The question was at which pressure the Fermi velocity of Sn (I4_1/amd) comes to 12.902 ×10⁵ m/s, within 0.030 ×10⁵ m/s. We answered it with LDA+SOC calculations in GPAW. The crystal structures had been relaxed beforehand with a different method, PBEsol. Only the settings 0, 1.5, 3 and 4.5 GPa can be computed.

The initial run at 4.5 GPa resulted in 13.106 ×10⁵ m/s.
The search began at an extreme setting. That run gave a value above the target. All remaining candidates therefore lie on one side. The next run, at 1.5 GPa, gives 12.687 ×10⁵ m/s.
A straight line through the last two runs reaches the target at about 3.0 GPa. The nearest available setting is 3 GPa, which gave 12.911 ×10⁵ m/s.
This lies within the tolerance of the target value. No further runs are needed.